The task in this exercise is to find the biaxial strain in the (111) plane that brings the band gap of Na3ClO (Pm-3m) to 3.537 eV, to within 0.009 eV, using HSE06@PBE as implemented in GPAW. These values were computed on structures relaxed beforehand with PBEsol. Calculations are available only at the following settings: -2, -1, 0, +1 and +2 %.

To start, we try 0 %, which gives 3.669 eV.

So far the value is above the target. A second point at -1 % gives 3.701 eV.

Reversing direction to +2 % gives 3.541 eV.

That value lies close enough to the target of 3.537 eV, and the search stops after three runs.